### What biaxial strain in the (001) plane gives FeNi3 (Cu3Au type) the maximum zone-centre phonon frequency without LO shift we are after

The question is simple: for which biaxial strain in the (001) plane does the maximum zone-centre phonon frequency without LO shift of FeNi3 (Cu3Au type) come to 265.4 cm⁻¹, within a margin of 0.9 cm⁻¹? Calculations with MACE-MPA-0 in MACE supply the answer. The choice is limited, as the calculations can be carried out only at -1.2, 0, +1.2 and +2.4 %.

Starting at 0 %, we obtain 267.7 cm⁻¹. Too high, then. Since one result says nothing about the direction of change, a further run follows at +1.2 %, producing 264.9 cm⁻¹. That lies within the tolerance, and no further runs are needed. Exactly 265.4 cm⁻¹ would come at roughly +0.99 %, to judge by interpolating between the runs.